We now seek, among 12 crystals that contain magnesium, a crystal with an electron mean free path at 300 K of 12.3 nm, allowing 0.4 nm. The electron mean free path at 300 K is obtained with PBEsol in the unnamed code for one candidate after another.

The following table gives, for each candidate, the Drude plasma energy obtained in earlier calculations.

```
candidate,structure,Drude plasma energy (eV)
MgScZn2,Heusler,5.522
BaMgIn3,I-4m2,3.850
SrMg2AlIn,I4mm,4.804
MgScAu2,Heusler,6.527
MgPd3,Cu3Au type,6.004
LiMg,P4/mmm,7.020
BaMgGa3,I-4m2,3.979
MgCu2,cubic Laves,7.500
MgAuSn,half-Heusler,6.613
MgTaPt2,P4/mmm,5.770
CaMg3,Fm-3m,5.014
LiMg,CsCl type,7.031
```

Among crystals that contain magnesium, a higher Drude plasma energy has mostly gone together with a longer electron mean free path at 300 K in earlier results, and the search makes use of this.

The first candidate is LiMg (P4/mmm), whose electron mean free path at 300 K comes out as 15.6 nm.

This is too high, so the next candidate should have a lower Drude plasma energy: MgPd3, with a Drude plasma energy of 6.004 eV. It gives 12.1 nm.

Its result lies within the tolerance of the target, so this is the crystal sought, found after two runs.